Among 13 crystals of three elements, we looked for a shear modulus of 58 GPa, within 4 GPa. The shear modulus was computed with PBEsol in VASP 6.6.1 for one candidate at a time.

For each candidate, the mean nearest-neighbour distance is known from earlier calculations, as shown in the following table.

```
candidate     structure  mean nearest-neighbour distance (Å)
Li8SeS3           Pm-3m                                2.471
Co2NiPt          P4/mmm                                2.531
AlB2Sb3            Imm2                                2.337
WMoC                R3m                                2.109
In4TeS3              Pm                                2.574
Ga4As3P           P-43m                                2.405
La4P3Te           Pm-3m                                3.044
RbScS2             R-3m                                2.756
YAl4N5             I4/m                                1.981
VNiAs      half-Heusler                                2.399
Li2HfN2           P-3m1                                2.087
ScAlP2           P4/mmm                                2.568
Al4CoRu3          Im-3m                                2.551
```

The choice of candidates followed a trend from earlier results for crystals of three elements. In these, the shear modulus mostly falls as the mean nearest-neighbour distance rises. We began with WMoC, which gives 142 GPa. The value is too high. The next candidate, In4TeS3, has a larger mean nearest-neighbour distance of 2.574 Å and gives 20 GPa. A straight line through the last two results puts the target at a mean nearest-neighbour distance of about 2.429 Å. Of the remaining candidates, Ga4As3P comes nearest (2.405 Å). It gives 46 GPa. A linear estimate places the target near a mean nearest-neighbour distance of 2.327 Å. The closest remaining candidate is AlB2Sb3, with 2.337 Å, which gives 54 GPa. It is therefore the crystal we were looking for. The search took four runs.